Using PBE in CP2K 2026.2, we calculate the maximum zone-centre phonon frequency without LO shift of SiSn (wurtzite) at several values of the strain along [1-100] under uniaxial stress until it reaches 331.77 cm⁻¹, within 0.40 cm⁻¹. Here the available settings are -1, 0, +1 and +2 %, and results exist for no others.

At -1 %, the first run gives a value of 339.75 cm⁻¹. We started at one end of the available settings, and the value there is too high. Only the settings on the opposite side can help, so the next run uses 0 % and yields 336.76 cm⁻¹.

On a straight line through the last two points, the target lies at about +1.7 %. The closest setting we can use is +2 %, and there the result is 331.66 cm⁻¹. The result agrees with 331.77 cm⁻¹ to within the tolerance, and no further runs are needed.